Screening of films that contain lithium for a target ionisation energy

Of 12 films that contain lithium, one is sought whose ionisation energy comes to 4.50 eV, within 0.10 eV. Each candidate is calculated in turn with PBE in VASP.

The following table lists the band gap for every candidate, taken from earlier calculations.

```
candidate,crystal structure,film,band gap (eV)
Li3PS4(100),I-42m,14.0 Å,2.0
CsLiTeO4(100),I-4,9.1 Å,2.6
Li4BrCl3(10-10),–,"14 Å, Br at the surface",4.8
Na2LiF3(10-10),P-3m1,11.0 Å,5.1
LiYNCl(11-20),R3m,7.0 Å,1.9
LiGaSe2(11-20),R3m,12.2 Å,0.9
Li3Be5Ag2As5(100),–,"9 Å, Ag at the surface",0.5
Li2AgSb(100),Cmcm,12.1 Å,0.4
LiNbO3(11-20),R3c,10.4 Å,3.1
LiBeP(100),P4/nmm,3.6 Å,1.8
LiInTe2(110),I-42d,11.5 Å,1.7
LiO(11-20),P6_3/mmc,7.9 Å,1.9
```

Among films that contain lithium, a larger band gap has mostly gone with a higher ionisation energy in earlier results, and the search uses this as a guide.

The calculation for Li4BrCl3(10-10) comes first and yields 6.82 eV.

Too high, so the search moves to a smaller band gap. The choice is Li3PS4(100), with 2.0 eV, which gives 5.80 eV.

To lower the result, a crystal with a smaller band gap is taken: Li3Be5Ag2As5(100) (0.5 eV). Its result is 4.47 eV.

This crystal meets the target of 4.50 eV within the tolerance and is the one that was looked for.